# Selecting from crystals of space group I-42d by elastic constant C13

Which of 13 crystals of space group I-42d has an elastic constant C13 of 19.95 GPa, within 3.00 GPa? We calculate the elastic constant C13 for one candidate at a time, with PET-OMAD-S in UPET 0.3.1.

Here is the mean nearest-neighbour distance of each candidate, as known from earlier calculations.

| candidate | mean nearest-neighbour distance (Å) |
|---|---|
| CuBS2 | 2.014 |
| BSi2Sb | 2.173 |
| ZnBi2S4 | 2.461 |
| LiPN2 | 1.756 |
| AlAgTe2 | 2.663 |
| GeO2 | 1.754 |
| AlCuS2 | 2.269 |
| InCuSe2 | 2.449 |
| NaInS2 | 2.539 |
| CuBTe2 | 2.349 |
| LiInTe2 | 2.743 |
| AgGaS2 | 2.342 |
| NaPN2 | 1.836 |

Earlier data on crystals of space group I-42d show a trend. Those with a larger mean nearest-neighbour distance mostly have a lower elastic constant C13. We let this trend guide the search. We start with LiPN2. The result is 113.36 GPa. Above the target. Next comes LiInTe2, with a larger mean nearest-neighbour distance of 2.743 Å. It gives 21.79 GPa. This crystal meets the target. No further calculation is needed.